Among 11 crystals that contain cadmium, the aim is a volume per atom of 25.2 Å³ within 0.5 Å³. Candidates are calculated one after another with PBE+D3(BJ) in GPAW.

For each candidate, the table gives the known mean atomic mass.

| candidate | structure | mean atomic mass (u) |
|---|---|---|
| CdCl2 | Ibam | 61.1 |
| CdSbSe3 | C2/m | 94.2 |
| CdSbS3 | C2/m | 66.1 |
| CdPbTe2 | R3m | 143.7 |
| CdSbTe3 | C2/m | 123.4 |
| Li3Cd | Fm-3m | 33.3 |
| CdSCl | P2_1/m | 60.0 |
| CdTe | zinc blende | 120.0 |
| Cd2Sb2Te5 | P-3m1 | 122.9 |
| CdHgCl4 | C2/m | 75.8 |
| CdHgTeSe | Pmm2 | 129.9 |

For crystals that contain cadmium, earlier results point to a trend: a higher mean atomic mass mostly comes with a larger volume per atom. The choice of candidates follows it.

1. A first calculation, for CdSbS3, yields a volume per atom of 23.5 Å³.
2. For CdHgCl4, chosen for its higher mean atomic mass of 75.8 u after a result that was too low, the calculation gives 25.4 Å³.

The target of 25.2 Å³ is met within the tolerance by this crystal, and no further candidates are needed.